At which biaxial strain in the (0001) plane does the volume per atom of InGaZnO4 (R3m) come to 11.832 Å³, within 0.020 Å³? I answered this with calculations using PBEsol in VASP. Only -1, 0, +1 and +2 % can be used as settings.

The first run, at +2 %, gives 11.945 Å³.

The value so far is too high. Since stretching a crystal usually gives it more volume, I moved to 0 %, which gave 11.711 Å³.

A straight line through the last two runs reaches the target at about +1.0 %. The nearest available setting is +1 %, which gives 11.830 Å³.

The value is within the tolerance, so the search was complete after three runs.

Below, each run mentioned in the text appears in the order in which I performed it.

| strain (%) | volume per atom (Å³) |
|---|---|
| 2 | 11.945 |
| 0 | 11.711 |
| 1 | 11.830 |